Screening crystals of three elements for a specified band gap

Using PBE0@PBE in GPAW, we calculate the band gap of 14 crystals of three elements one after the other until one reaches 1.081 eV within 0.200 eV. The crystal structures used here come from an earlier relaxation with r2SCAN.

We know the mean atomic mass of all candidates in advance, as the table below shows.

| candidate | mean atomic mass (u) |
|---|---|
| MgZn3O4 (Pm) | 36 |
| GaAlP2 (P3m1) | 40 |
| Si3GeO8 (P1) | 24 |
| NaNbO3 (R3c) | 33 |
| AlIn2Sb3 (Imm2) | 104 |
| MgGeO2 (Pnma) | 32 |
| SnSiO4 (P-42_1m) | 35 |
| Na3LiCl4 (Pm-3m) | 27 |
| CsPbBr3 (cubic perovskite) | 116 |
| Ge2TeSe (Cm) | 88 |
| CdPb3S4 (Pmmm) | 108 |
| Sr3Sn2O7 (Cmcm) | 51 |
| GaAlN2 (Cm) | 31 |
| Cd3TeSe2 (P6_3mc) | 104 |

The choice of the next candidate follows a trend seen in earlier results for crystals of three elements: a higher mean atomic mass mostly comes with a smaller band gap.

The search starts with GaAlN2. Its band gap is 5.011 eV.

Since the result exceeds the target, the next candidate has a higher mean atomic mass. We take Ge2TeSe (88 u) and find 1.319 eV.

Too high a value calls for a higher mean atomic mass. With 104 u, AlIn2Sb3 fits, and its calculation yields 1.323 eV.

Against the rule of thumb, the result for AlIn2Sb3 moves away from the target. The mean atomic mass is thus only part of the picture, and we go on. We are above the target and move to CdPb3S4, whose mean atomic mass of 108 u is higher. This gives 1.212 eV.

This crystal matches the target 1.081 eV and ends the search after four runs.